**Tuning the mean nearest-neighbour distance of HfTaN2 (P-6m2) through the thickness of a film with (11-20) faces**

To see where the mean nearest-neighbour distance of HfTaN2 (P-6m2) comes to 2.140 Å within 0.005 Å, I varied the thickness of a film with (11-20) faces and calculated each case with PBE in VASP. Runs are possible only at 4.6, 6.1, 7.6 and 9.1 Å.

I began with 6.1 Å, which gave 2.095 Å. The result fell short of the target. I needed a second point to find the direction, so I tried 4.6 Å. That gave 2.046 Å. Wrong direction. On the other side, at 9.1 Å, I got 2.141 Å. Close enough to the target, so I stopped here.